Question: at which share of Nb replaced by V does the linear thermal expansion coefficient at 300 K of NbB2 (P6/mmm) come to 5.75 ×10⁻⁶/K, within 0.10 ×10⁻⁶/K? I answer it with PET-OMAD-S calculations in UPET. I have no settings other than 0, 33.3, 66.7 and 100 % to work with.

At 100 % the result is 5.14 ×10⁻⁶/K. I started at one end of the available settings and the value was too low. Every remaining setting lies on one side. With 33.3 % the value is 6.07 ×10⁻⁶/K. A linear estimate gives about 56 %. I take 66.7 %, the nearest setting, and get 5.73 ×10⁻⁶/K. This is close enough to 5.75 ×10⁻⁶/K. The search ends after three runs.